The following runs, performed with PBEsol in VASP 6.6.1, seek the biaxial strain in the (0001) plane that brings the mean nearest-neighbour distance of Al2O3 (R-3c) to 1.871 Å, with a tolerance of 0.001 Å. Calculations are available only at the following settings: -0.8, 0, +0.8 and +1.6 %.

The initial setting is 0 %, and the corresponding result is 1.862 Å.

So far the result is too low. It is known that stretching a crystal usually moves its atoms apart. The search therefore moves to +1.6 %, which yields 1.880 Å.

The straight line defined by the last two runs meets the target at approximately +0.80 %. The next run is therefore made at +0.8 %, the nearest available setting, giving 1.871 Å.

This is close enough to the target of 1.871 Å to satisfy the tolerance. The search therefore ends, having required three runs.